The task is to find the strain along [0001] under uniaxial stress that gives Mo2TeSe2S (P3m1) a volume per atom of 19.70 Å³. The result may differ from the target by 0.02 Å³. Each run uses PBE+D3(BJ) in VASP. Runs can be carried out at -2.25, -1.5, -0.75 and 0 % and at no other settings.

At -1.5 %, the first run gives 19.84 Å³.

The last value was too high. It is known that stretching a crystal usually gives it more volume. We therefore try -2.25 %. With this setting the result is 19.71 Å³. The result falls inside the tolerance. The search is complete.